**Search for a specified transverse speed of sound in crystals that contain germanium**

The aim is to find, among 11 crystals that contain germanium, one whose transverse speed of sound equals 3.253 km/s within 0.090 km/s. Candidates are calculated one at a time with MACE-MPA-0, using MACE. For each candidate, the mean nearest-neighbour distance from earlier calculations is given below.

```
candidate           mean nearest-neighbour distance (Å)
Zr2GeO6 (P-3m1)                                   2.112
Pt2SiGe (Pmc2_1)                                  2.446
Pd2PtIrGe4 (Pm)                                   2.501
Si3GeC2 (I-4m2)                                   1.995
MnIrGe2 (P6/mmm)                                  2.524
CdAu2GeTe4 (Amm2)                                 2.746
NiPt2Ge2 (Amm2)                                   2.500
Ru2SiGe (P2_1)                                    2.431
MoSiGe (Pmn2_1)                                   2.561
Si8Ge3Sn (P3m1)                                   2.411
BaSrGe2O6 (P4/mmm)                                2.104
```

Among crystals that contain germanium, a larger mean nearest-neighbour distance mostly goes with a lower transverse speed of sound, according to earlier results. The search uses this trend.

MnIrGe2 is calculated first and gives a transverse speed of sound of 2.611 km/s. This is below the target, so a crystal with a smaller mean nearest-neighbour distance is next: Si8Ge3Sn, with 2.411 Å. It gives 3.432 km/s. Drawing a straight line through the last two points gives a mean nearest-neighbour distance of about 2.436 Å for the target. Ru2SiGe, with 2.431 Å, is the nearest of those left and gives 3.308 km/s. It is the crystal that was looked for, and the search ends here.